Among 14 crystals of space group Imm2, the workflow searches for one with an effective hole mass of 1.21 mₑ within 0.04 mₑ. The effective hole mass is obtained from GFN1-xTB calculations in tblite 0.8.0, one candidate at a time. For each candidate, the minimum direct gap is already known from previous calculations and is listed below.

```
candidate  minimum direct gap (eV)
AlB3PN3                      1.770
B3As2N                       1.571
SiGeC14                      3.148
W3MoSe8                      1.472
B3P2N                        2.409
B3AsP2                       2.589
B5P3N2                       2.264
B4PN3                        1.146
B5As3N2                      1.439
WMo3Se8                      1.236
B3As2P                       2.361
GeSnC14                      1.225
SiC3                         1.371
W3MoS8                       1.603
```

Previous results for crystals of space group Imm2 point to a common trend, in which candidates with a larger minimum direct gap mostly have a smaller effective hole mass. This trend is used to pick the next candidate.

For the first candidate, B3As2P, the calculation gives 0.21 mₑ. The last result falls short of the target, so B4PN3 is calculated next, with a smaller minimum direct gap of 1.146 eV. It gives 1.19 mₑ. With this result inside the tolerance, the crystal is identified, and the workflow stops after two runs.